For AgBiSe2 (R-3m), the share of Se replaced by S giving a lattice parameter c of 19.4409 Å within 0.0500 Å is located with r2SCAN+D4 calculations in the unnamed code. Calculations are available only at 0, 12.5, 50, 75 and 100 %.

The calculation at 50 % comes first and gives 19.3427 Å. This falls short of the target, and a single point does not show which way to move. A run at 100 % gives 18.8699 Å. The last step went the wrong way, so the next run is at 12.5 %, on the other side. It gives 19.5909 Å. The target of 19.4409 Å falls between the results for 12.5 % and 50 %, two adjacent settings, and no available setting reaches it within tolerance. The closest run is 50 %, giving 19.3427 Å. Straight-line interpolation puts the target at roughly 35 %.